For MnAlGe (P4/nmm), the thickness of a film with (100) faces is adjusted until the calculated surface energy lies within 0.005 J/m² of 1.064 J/m². All runs use SevenNet-0 in SevenNet. Only the settings 3.8, 5.8, 7.7 and 9.6 Å can be computed.

The search begins at 7.7 Å, where the value obtained is 0.988 J/m². The value is below the target. To find which way the setting must move, a second run is made at 9.6 Å, which gives 0.964 J/m².

Wrong direction. Next run at 3.8 Å, on the opposite side: 1.063 J/m². The deviation from 1.064 J/m² is within the tolerance. The search is complete after three runs.